Our task concerns Co3Au3Ru2 (P4mm). We look for the strain along [100] under uniaxial stress at which its density is 14.546 g/cm³, within 0.007 g/cm³. The calculations use PBEsol and run in VASP. Only the following settings can be chosen for a run: -1, 0, +1 and +2 %.

At 0 %, the first calculation yields 14.593 g/cm³. The current value is too high. Here the physics helps, since stretching a crystal usually lowers its density. The next setting is therefore +2 %. It gives 14.532 g/cm³.

The target lies between the results at 0 % and +2 %. So we try +1 %, which lies between them. It gives 14.565 g/cm³. We are left with two neighbouring settings, +1 % and +2 %. Their results enclose the target, 14.546 g/cm³. Still, neither is close enough. The best we have is +2 %, which gives 14.532 g/cm³. A linear estimate puts the target at about +1.6 %.